Looking through crystals of space group Pm-3m for a target bulk modulus

Among 8 crystals of space group Pm-3m, one with a bulk modulus of 51.5 GPa, within 6.0 GPa, is wanted. The calculations are done with PBE in the unnamed plane-wave code, candidate by candidate.

The table below collects the mean nearest-neighbour distance of the candidates, taken from earlier calculations.

```
candidate  mean nearest-neighbour distance (Å)
CaB6                                      1.87
Co3NiSi8                                  2.32
SrEu3O4                                   2.55
Li3TlTe3                                  3.01
ZrIn3N4                                   2.36
Co3HgC                                    2.08
Mg3SnO                                    2.38
Cr3InN4                                   2.17
```

Earlier results for crystals of space group Pm-3m show that those with a larger mean nearest-neighbour distance mostly have a lower bulk modulus. We use this to guide the choice of the next candidate.

For Co3NiSi8, the first candidate, the calculated bulk modulus is 173.9 GPa. Too high. The next choice is SrEu3O4, with a larger mean nearest-neighbour distance of 2.55 Å, and it yields 92.4 GPa. That is too high. Moving to a larger mean nearest-neighbour distance, we take Li3TlTe3, whose mean nearest-neighbour distance is 3.01 Å. Its result is 26.6 GPa. After three runs, the search ends without a match. From the results so far and the rule that guided the search, the crystal we are looking for should have a mean nearest-neighbour distance between 2.55 Å and 3.01 Å. However, none of the untried candidates falls in that range. The closest result was that of Li3TlTe3, at 26.6 GPa.